Our question concerns Sc2AlGaSiO8 (Cm): for which biaxial strain in the (010) plane is its density equal to 4.274 g/cm³, within a tolerance of 0.009 g/cm³? We answer it by calculation, using the unnamed code with PBEsol. The calculations can be carried out only at the following settings: -1, 0, +1 and +2 %.

A first calculation is made at +2 %. The result is 4.093 g/cm³. Our result is too low, and we use what is known to decide the next step. As stretching a crystal usually lowers its density, the appropriate setting is 0 %. With it we obtain 4.216 g/cm³.

If we draw a straight line through the last two runs, it meets the target at roughly -0.9 %. We therefore take the nearest available setting, -1 %, and obtain 4.277 g/cm³. The result meets the target of 4.274 g/cm³ within the tolerance, and no further runs are needed.

For reference, every run from the preceding steps is collected in the following table, in the order of execution.

```
strain (%)  density (g/cm³)
2                     4.093
0                     4.216
-1                    4.277
```